The aim of this search is the biaxial strain in the (0001) plane that brings the minimum direct gap of LiNbO2 (P6_3/mmc) to 1.668 eV within 0.007 eV. All runs use PBE in VASP 6.6.1. Runs are possible only at -1, -0.5, 0, +0.5 and +1 %, so the answer has to come from these settings.

I started at 0 %, which gives 1.633 eV.

The value is below the target, and with a single point I cannot tell which way to move. I tried +1 % next and got 1.570 eV.

On a linear estimate through the last two runs, the target lies at about -0.56 %. I used -0.5 %, the nearest available, and obtained 1.667 eV.

This result lies within the tolerance, and I ended the search at this point.